The question for Mo (bcc) is at which pressure its entropy at 298 K reaches 28.17 J/(K·mol of atoms), within 0.06 J/(K·mol of atoms). I am answering it with PBEsol calculations in VASP. My runs are restricted to 0, 2.5, 5 and 7.5 GPa.

At 0 GPa I get 28.70 J/(K·mol of atoms). Since the first value, taken at one end of the available settings, was too high, the remaining candidates all lie on a single side. Next comes 5 GPa, and it gives 28.06 J/(K·mol of atoms).

With the target bracketed by 0 GPa and 5 GPa, I chose 2.5 GPa between them. The result is 28.37 J/(K·mol of atoms). I end this search without a setting that fits. The results for the neighbouring settings 2.5 GPa and 5 GPa lie on either side of 28.17 J/(K·mol of atoms), yet both fall outside the tolerance. I report 5 GPa as the closest, with 28.06 J/(K·mol of atoms), and note that a straight line between the two results would reach the target at about 4.1 GPa.